The target is a surface energy of 1.400 J/m² with a tolerance of 0.100 J/m², among 12 films with (001) faces. Calculations use MACE-MPA-0+D3(BJ) in MACE, one candidate at a time. The mean nearest-neighbour distance of every candidate is known from earlier calculations and listed below.

```
candidate,crystal structure,film,mean nearest-neighbour distance (Å)
ScInN2(001),I4_1/amd,6.8 Å,2.192
YN(001),rock salt,4.9 Å,2.244
NaSbO2(001),C2/c,8.7 Å,2.062
Cs2CdF4(001),I4/mmm,7.4 Å,2.518
TiNiGe(001),Pnma,10.6 Å,2.430
MgHf2O5(001),Cmcm,10.5 Å,1.973
AgCl(001),rock salt,11.2 Å,2.760
AlAs(001),Pa-3,10.4 Å,2.411
Sc3Al2N5(001),Immm,22.8 Å,2.086
NaLuO2(001),I4_1/amd,10.1 Å,2.207
ZrSiO4(001),I4_1/a,7.8 Å,1.742
RbAuTe(001),Pmma,14.4 Å,2.964
```

Earlier results for films with (001) faces show that those with a larger mean nearest-neighbour distance mostly have a lower surface energy. This guides the choice.

1. The search starts with Cs2CdF4(001), which yields 0.281 J/m².
2. The last result is below the target, so Sc3Al2N5(001) follows, whose mean nearest-neighbour distance of 2.086 Å is smaller. It yields 3.143 J/m².
3. By a linear estimate, the target corresponds to a mean nearest-neighbour distance of about 2.349 Å. The next candidate is AlAs(001), nearest at 2.411 Å, which gives 0.715 J/m².
4. A straight line through the two latest results reaches the target at a mean nearest-neighbour distance near 2.319 Å. YN(001) has the closest mean nearest-neighbour distance of the remaining crystals, 2.244 Å, and yields 1.255 J/m².
5. A straight line through the last two results puts the target at a mean nearest-neighbour distance of about 2.199 Å. Of the remaining candidates, ScInN2(001) comes nearest (2.192 Å) and gives 1.458 J/m².

The result meets the target, so this crystal ends the search.